Which of 8 crystals that contain manganese has a formation energy of -2.518 eV/atom, to within 0.080 eV/atom? To find out, the formation energy is calculated for one candidate at a time with PBE in the unnamed plane-wave code. The mean atomic mass of each candidate is already known, and is listed below.

| candidate | mean atomic mass (u) |
|---|---|
| ScMnO3 (R-3c) | 29.6 |
| TiMnP2 (P-3m1) | 41.2 |
| Ca4Mn2In2O11 (P4/mmm) | 35.6 |
| Mn2CoSi (F-43m) | 49.2 |
| GdMnO3 (R-3c) | 52.0 |
| Mn2Pd (P-3m1) | 72.1 |
| BaMnPbAs (Imm2) | 118.6 |
| LaMn2Si2 (I4/mmm) | 61.0 |

Earlier results for crystals that contain manganese show that those with a higher mean atomic mass mostly have a higher formation energy as well, which helps to guide the choice.

1. Beginning with TiMnP2, we obtain a formation energy of -0.840 eV/atom.
2. Too high, so we turn to a lower mean atomic mass, choosing ScMnO3 (29.6 u), which gives -2.442 eV/atom.

That settles it: this is the crystal that meets the target of -2.518 eV/atom.